Picking a candidate from crystals that contain phosphorus by density

Among 9 crystals that contain phosphorus, we want one whose density is 2.94 g/cm³, within 0.10 g/cm³. The density is calculated for each candidate in turn, with PBE in VASP 6.6.1. Each candidate's mean atomic mass is known beforehand and is listed here.

| candidate | structure | mean atomic mass (u) |
|---|---|---|
| SiP5 | P4/mmm | 30.49 |
| AlBSb3P2 | P4/mmm | 66.43 |
| AlP5 | P-62m | 30.31 |
| PC3 | Pm-3n | 16.75 |
| B4Sb3P | P-4m2 | 54.94 |
| Si5P | P6/mmm | 28.57 |
| Ta2AuP3 | P6/mmm | 108.63 |
| Al2GaP2 | P4mm | 37.13 |
| AlB3P4 | P3m1 | 22.91 |

Among crystals that contain phosphorus, those with a higher mean atomic mass mostly have a higher density as well, judging by earlier results. That shapes which candidate we try.

1. For the first candidate, B4Sb3P, the density is 5.50 g/cm³.
2. The result is above target, so a lower mean atomic mass is called for. Si5P has 28.57 u and comes out at 2.91 g/cm³.

The search is done, since this crystal is the match. Total: two runs.